This part concerns GaS (R-3m). Using HSE06+D3 calculations in VASP, I search for the pressure at which its volume per atom is 19.665 Å³, give or take 0.100 Å³. Runs are possible only at 0, 1, 2 and 4 GPa, so the answer has to come from these settings.

At 0 GPa I get 22.067 Å³. The value so far was too high. Since pressure lowers the volume per atom, I moved to 2 GPa, on the side this points to, and obtained 20.607 Å³. Fitting a line to the last two runs puts the target at about 3.3 GPa, so I went to 4 GPa as the nearest setting. It gives 19.726 Å³. With that, the target of 19.665 Å³ is met within the tolerance, after three runs in total.